The task is to find the biaxial strain in the (0001) plane that brings the volume per atom of Pt2SnS6 (P-3m1) to 19.073 Å³, within 0.020 Å³. Each run is a calculation with PET-OMat-S+D3(BJ) in UPET. The allowed settings are -2, -1, 0, +1 and +2 %, and no others.

A first calculation at 0 % yields 18.958 Å³.
Physics helps here: stretching a crystal usually gives it more volume. The current value is too low. So we move to +2 %. Its result is 19.160 Å³.
A linear estimate from the last two runs gives about +1.1 %. The nearest setting we can use is +1 %. There the value is 19.062 Å³.
This is within the tolerance. The search ends here.